For Li2SnF6 (P321), the share of Sn replaced by Si is varied until the density comes to 3.29 g/cm³ within 0.05 g/cm³. Method: SevenNet-l3i5+D3(BJ), program: SevenNet 0.13.0. Calculations can be carried out at 0, 33.3, 66.7 and 100 % and at no other settings.

Starting at 0 %, a value of 3.92 g/cm³ is found.

Since the first run, at the outermost setting, came out too high, the search is confined to the settings on one side of it. The next run, at 66.7 %, gave 3.27 g/cm³.

This is within the tolerance, and the search ends.